Suppose we need the mean nearest-neighbour distance of Mg2Si (antifluorite) to be 2.70 Å, within 0.01 Å. Calculations with r2SCAN in GPAW 26.7.0 tell us which pressure achieves this. Calculations are available only at the following settings: 0, 1.5, 3, 4.5 and 6 GPa.

At 4.5 GPa, the first run gives 2.68 Å.
With the result too low, we can rely on a simple physical fact: pressure usually brings the atoms closer together. The setting that this suggests next is 1.5 GPa, and it gives 2.72 Å.
Drawing a straight line through the two most recent results, the target lies at roughly 3.0 GPa. At the nearest setting, 3 GPa, the result is 2.70 Å.
With that, the target is met within the tolerance, and the search ends.

For reference, all of the runs discussed so far are collected in the following table in the order in which they were made.

| pressure (GPa) | mean nearest-neighbour distance (Å) |
|---|---|
| 4.5 | 2.68 |
| 1.5 | 2.72 |
| 3 | 2.70 |